To find the pressure at which Sn2AsI (R-3m) has a volume per atom of 28.51 Å³ (within 0.10 Å³), I did a series of LDA runs with SIESTA. The set-up only allows runs at 0, 1.5, 3 and 6 GPa, so I can't check any intermediate values.

To begin with I did a run at 0 GPa and got 29.31 Å³. So far the value had come out too high. As pressure lowers the volume per atom, the sensible next step was 1.5 GPa, and that run gave 28.44 Å³. That falls within the tolerance, so no further runs were needed.